The 9 candidates are crystals of four elements, and the aim is a density of 9.0 g/cm³ within 0.1 g/cm³. Calculations use MACE-MPA-0 in MACE, one candidate per run.

The candidates, with their known mean atomic mass:

```
candidate	structure	mean atomic mass (u)
EuZn2AlPt	Imm2	101
Sr4NbRhO8	C2/m	48
Lu2GaInO6	P-3m1	63
SrLaCuO4	Cmcm	51
CdCu2GeTe4	Ama2	103
LaIrPb2O6	R-3	84
CsLi6BiO6	R-3m	34
CaZrNi6Si4	P6/mmm	50
NaScHf2O6	I-42m	52
```

The choice was guided by earlier results for crystals of four elements: where the mean atomic mass is higher, the density is mostly higher as well. First candidate: Lu2GaInO6. Result: 7.7 g/cm³. Since the last value falls short of the target, a candidate with a higher mean atomic mass is chosen. LaIrPb2O6 (84 u) gives 9.0 g/cm³. With this, a crystal matching the target of 9.0 g/cm³ is identified. The search ends here.